Density of CuAu2Sn3 (C2/m) as a function of biaxial strain in the (001) plane, and where it meets the target

For CuAu2Sn3 (C2/m), the aim is to find the biaxial strain in the (001) plane at which the density becomes 9.946 g/cm³, within 0.007 g/cm³. This was done with PBE, using GPAW. Keep in mind that we can run it at 0, +0.5, +1 and +1.5 %, and at no other setting.

The first run was at 0 %, with a result of 10.096 g/cm³.

Up to now the value is too high. It is known that stretching a crystal usually lowers its density. Following that, the search moves on to +1 %, where the result is 10.002 g/cm³.

Drawing a straight line through the last two results puts the target at roughly +1.60 %. The closest setting I could use was +1.5 %, and it gave 9.949 g/cm³.

This result is close enough to 9.946 g/cm³, so no further runs are needed. The search took three runs in total.

Here are all the runs described above, in the order I made them.

```
strain (%)  density (g/cm³)
0                    10.096
1                    10.002
1.5                   9.949
```